At which biaxial strain in the (111) plane does the minimum direct gap of AlSb (zinc blende) hit 1.25 eV, within 0.02 eV? We find out by running PBEsol calculations in VASP. We can run the calculations at -2, -1, 0, +1 and +2 % and at no other settings.

Starting point: 0 %, which gives 1.45 eV. Since the result is too high and a single run gives no direction, we add a run at −2 %, which gives 1.51 eV. The last step went the wrong way, so the next run is on the other side, at +2 %. It gives 1.05 eV. Since 0 % and +2 % bracket the target, we try +1 %, which sits between them, and get 1.25 eV. Close enough to the target of 1.25 eV, so we are done after four runs.